Goal: find the biaxial strain in the (100) plane that brings the density of HfNb3N4 (Imm2) to 9.47 g/cm³, give or take 0.02 g/cm³. Method: PBE, code: CP2K. Only 0, +1, +2 and +3 % are available as settings for a run.

The first run, at 0 %, gives 9.75 g/cm³. The value so far is too high. Since stretching a crystal usually lowers its density, the next setting to try is +1 %, which gives 9.61 g/cm³.

Drawing a straight line through the last two points puts the target near +2.0 %. So we go to +2 %, which gives 9.48 g/cm³. That is close enough to 9.47 g/cm³ to count, so the search ends after three runs.